## Protocol: the pressure needed for a target maximum zone-centre phonon frequency without LO shift of Zn4SeS3 (P-43m)

The question is at which pressure the maximum zone-centre phonon frequency without LO shift of Zn4SeS3 (P-43m) reaches 391 cm⁻¹, within 4 cm⁻¹. I answer it with PBEsol calculations in VASP. The protocol allows runs at 0, 5, 10 and 15 GPa and at no other settings.

The first run, at 0 GPa, gives 310 cm⁻¹. I began at the extreme setting of the range. That result fell short of the target, which leaves only the settings on one side. With 10 GPa I get 365 cm⁻¹.

The linear estimate from the last two runs is about 14.7 GPa. The closest setting is 15 GPa. It gives 389 cm⁻¹. The result lies within the tolerance. I end the search after three runs.